The question here is which of 11 crystals that contain indium reaches a Debye temperature of 269.5 K, give or take 10.0 K. We calculated the Debye temperature one candidate at a time, using PBE in VASP 6.6.1. Here are the volumes per atom of all the candidates, as found in earlier calculations.

```json
[
  {"candidate": "Sc3InB (Pm-3m)", "volume per atom (Å³)": 20.64},
  {"candidate": "LuGaIn2O6 (P-6m2)", "volume per atom (Å³)": 13.20},
  {"candidate": "InAuPdPt (Pmm2)", "volume per atom (Å³)": 17.23},
  {"candidate": "GaIn2Sb3 (I-4m2)", "volume per atom (Å³)": 34.31},
  {"candidate": "AlInB2N4 (Pm)", "volume per atom (Å³)": 10.48},
  {"candidate": "SrIn2SbP (P6_3mc)", "volume per atom (Å³)": 31.02},
  {"candidate": "GaInN2 (R-3m)", "volume per atom (Å³)": 11.39},
  {"candidate": "In4Sb3As (P-43m)", "volume per atom (Å³)": 34.72},
  {"candidate": "AlInCu (half-Heusler)", "volume per atom (Å³)": 18.87},
  {"candidate": "YIn3N4 (Pm-3m)", "volume per atom (Å³)": 13.57},
  {"candidate": "Y2ScInN4 (Cm)", "volume per atom (Å³)": 13.57}
]
```

Our choice was guided by earlier results for crystals that contain indium, where those with a larger volume per atom mostly have a lower Debye temperature.

1. First we calculated YIn3N4: 494.8 K.
2. The value is above the target, so we picked SrIn2SbP, which has a larger volume per atom (31.02 Å³). Its result is 230.8 K.
3. The result is too low. Sc3InB, with a volume per atom of 20.64 Å³, is a candidate with a smaller volume per atom, and it gives 434.4 K.

That is where we had to stop. Our results and the search rule point to a volume per atom somewhere between 20.64 Å³ and 31.02 Å³, and none of the candidates left on the list sits in that range. SrIn2SbP came closest, with 230.8 K.